Screening crystals of space group Cm for a target effective electron mass

Using VASP 6.6.1 with PBE, 15 crystals of space group Cm are screened one at a time for an effective electron mass of 0.52 mₑ, within 0.03 mₑ. Known values of the band gap, from earlier calculations, are as follows.

| candidate | band gap (eV) |
|---|---|
| BaMgI2F2 | 2.7 |
| Si9Ge5 | 0.5 |
| Al3Ga3In2N8 | 1.3 |
| Mg2SiSnO6 | 2.4 |
| Si4SN4O | 4.6 |
| MgZnCd2Te4 | 1.0 |
| MgGe2PbN4 | 1.3 |
| KScHg2F8 | 2.0 |
| YGa2InN4 | 0.6 |
| ScAl4GaIn2N8 | 1.9 |
| K4P3Cl3 | 1.9 |
| ZnBe5O6 | 4.1 |
| ZnCd3Te2Se2 | 0.4 |
| Zn2Ga3InO8 | 1.1 |
| Al2B2PN3 | 1.7 |

Guided by earlier results for crystals of space group Cm, where a larger band gap mostly came with a larger effective electron mass, the search picks candidates accordingly.

Starting with ScAl4GaIn2N8 gives an effective electron mass of 0.23 mₑ.

Next, BaMgI2F2, picked for its larger band gap of 2.7 eV because the last value was too low. It returns 0.53 mₑ.

The crystal meets the requirement, so no further candidates are checked. Total: two runs.